## Search over pressure for a set lattice parameter c in In2SbAs (P-6m2)

PBEsol calculations in VASP 6.6.1 are used to find the pressure that gives In2SbAs (P-6m2) a lattice parameter c of 21.3578 Å. A result within 0.0100 Å counts as a match. Runs are available only at 0, 1, 2, 3 and 4 GPa.

First run: 21.2720 Å at 4 GPa.
A value that is too low calls for a change of setting. It is known that pressure usually shortens the lattice parameters. This points to 3 GPa. With 3 GPa, the value is 21.3144 Å.
A straight line through the last two runs reaches the target at about 2.0 GPa. The nearest available setting is 2 GPa. It gives 21.3581 Å.
This lies close enough to the target of 21.3578 Å. The search stops after three runs.